At which strain along [0001] under uniaxial stress does the uniaxial stress of ZrTe (WC type) reach 1.555 GPa, within 0.300 GPa? Calculations with r2SCAN in the unnamed plane-wave code answer this. Calculations are available only at -2.4, -1.2, +1.2 and +2.4 %.

A first run at +2.4 % yields 3.113 GPa. Because more stretching needs more tensile stress, a value that is too high calls for a move to -1.2 %. That setting gives -1.621 GPa. A linear estimate from the last two runs puts the target near +1.2 %. The closest setting available is +1.2 %, which gives 1.566 GPa. The result is within the tolerance, so the search stops here, after three runs.